At which thickness of a film with (001) faces does the minimum direct gap of CaTe (rock salt) reach 1.729 eV, within 0.008 eV? To answer this I ran calculations with WC in SIESTA. The calculations used crystal structures that had previously been relaxed with PBEsol. The calculations can only be carried out at 9.4, 12.6, 15.7 and 18.9 Å, so the answer is limited to these settings.

I began at 12.6 Å, which gave 1.824 eV.

The result is too high, but a single run cannot indicate the direction. A second run at 18.9 Å gave 1.728 eV. As this is within the tolerance, no further runs were needed. The search took two runs in total.